Among 13 crystals of space group C2/m that contain tellurium, which has a mean nearest-neighbour distance of 3.089 Å? We accept a deviation of 0.020 Å. The mean nearest-neighbour distance comes from PBEsol calculations in GPAW, one candidate at a time.

As a guide, here is the known mean atomic mass of every candidate.

| candidate | mean atomic mass (u) |
|---|---|
| Ge4TeSeS2 | 70 |
| Tl2SnPbTe4 | 156 |
| Sn4TeSeS2 | 93 |
| Cd2Pb3Te5 | 148 |
| Sn2TeSe | 111 |
| Pb4TeSeS2 | 137 |
| AlGaInTe3 | 99 |
| AlGaTe3 | 96 |
| Sn6Te3Se2S | 107 |
| LiFeAgTe2 | 85 |
| Bi4Te3 | 174 |
| Ge6Te3Se2S | 84 |
| Sn4Te3Se | 117 |

Earlier results for crystals of space group C2/m that contain tellurium link the two properties: a higher mean atomic mass usually means a larger mean nearest-neighbour distance. We use this to choose. First comes Pb4TeSeS2, with a result of 2.999 Å. Since the value is too low, the next candidate has a higher mean atomic mass. That is Tl2SnPbTe4, with 156 u. Its result is 3.106 Å. The target was 3.089 Å, and this crystal meets it. We stop after two runs.